At which share of Pt replaced by Sn does PtTe2 (CdI2 type) have a lattice parameter c of 5.71 Å? A deviation of up to 0.03 Å is accepted. The search uses SG4 calculations run in VASP 6.6.1. No runs can be made at settings other than 0, 25, 50, 75 and 100 %.

The search starts at 25 %. The result is 5.20 Å.

This value is too low. One run does not show which way to go. A second run is therefore made at 0 %. It gives 5.06 Å.

Turning around, the next run is at 50 %. The result is 5.32 Å.

The target is still ahead in the same direction. The run at 100 % gives 5.72 Å.

This lies within the tolerance. The search ends after four runs.

An exact 5.71 Å would follow at roughly 98.8 %, by interpolation between runs.

All runs from this protocol are collected in the following table. They appear in the order of execution.

```
share replaced (%)  c (Å)
25                   5.20
0                    5.06
50                   5.32
100                  5.72
```